This entry determines the share of In replaced by Al at which the density of GaIn3Sb2As2 (Pmm2) reaches 4.36 g/cm³, within 0.06 g/cm³, using PBEsol calculations in VASP 6.6.1. Of all possible settings, only 0, 33.3, 66.7 and 100 % are covered by calculations.

Starting at 33.3 % yields 5.25 g/cm³.

The result exceeds the target. To find the direction, a second run follows at 100 % and yields 4.36 g/cm³. The search is complete after two runs, since the result lies within the tolerance.